This memo tracks a search through 10 crystals that contain oxygen for a longitudinal speed of sound of 5.619 km/s, within 0.200 km/s. Each candidate is run separately with PBE in VASP 6.6.1.

The table gives the mean atomic mass of each candidate, which is known in advance.

\begin{tabular}{lrr}
\hline
candidate & structure & mean atomic mass (u) \\
\hline
PdO & P4\_2/mmc & 61.21 \\
SrTi2PbO6 & Pmm2 & 48.65 \\
MgO & rock salt & 20.15 \\
HfNiO3 & R-3 & 57.04 \\
Sc2TiSiO7 & Cm & 25.26 \\
MgIn4CdO8 & F-43m & 51.71 \\
Hf2CO & R-3m & 96.25 \\
SrSnO3 & cubic perovskite & 50.87 \\
SnSiO4 & C222\_1 & 35.13 \\
LaLuSO2 & P3m1 & 75.59 \\
\hline
\end{tabular}

Among crystals that contain oxygen, those with a higher mean atomic mass mostly have a lower longitudinal speed of sound, judging by earlier results. That shapes which candidate we try.

The first candidate is PdO, and its longitudinal speed of sound comes out at 5.095 km/s. We fell short, so the next pick has a lower mean atomic mass. That is HfNiO3, with 57.04 u, giving 5.518 km/s. That matches the target of 5.619 km/s, and the search ends with this crystal.